At which thickness of a film with (001) faces does the work function of Zr2HfCN2 (Immm) reach 2.465 eV, to within 0.009 eV? We answer this with PBE calculations in Quantum ESPRESSO. The set of possible settings is limited to 4.9, 9.8, 14.7 and 19.6 Å.

The first run, at 9.8 Å, gives 2.517 eV. The result lies too high. A single run shows no direction, so we add one at 19.6 Å, giving 2.442 eV. The target lies between the results at 9.8 Å and 19.6 Å, so we try 14.7 Å, which lies between them. It gives 2.469 eV. This is within the tolerance, so the search ends here.